The aim is to find the pressure that gives CaTi2PbO6 (P4/mmm) a density of 6.317 g/cm³, to within 0.010 g/cm³. We run calculations with PBEsol in the unnamed plane-wave code to find it. The runs are limited to 0, 1.5, 3 and 4.5 GPa.

The first run is at 0 GPa. It gives 6.240 g/cm³. The value so far is too low. We know that pressure raises the density. So the next run used 1.5 GPa. It gave 6.288 g/cm³.

The last two runs give a linear estimate of about 2.4 GPa. The nearest available setting is 3 GPa. It gives 6.336 g/cm³. Between 1.5 GPa and 3 GPa there is no other setting. The target of 6.317 g/cm³ lies between their results, but neither is within the tolerance. The closest is 3 GPa, with 6.336 g/cm³. A linear estimate gives about 2.4 GPa.

All the runs described above are listed here in order.

| pressure (GPa) | density (g/cm³) |
|---|---|
| 0 | 6.240 |
| 1.5 | 6.288 |
| 3 | 6.336 |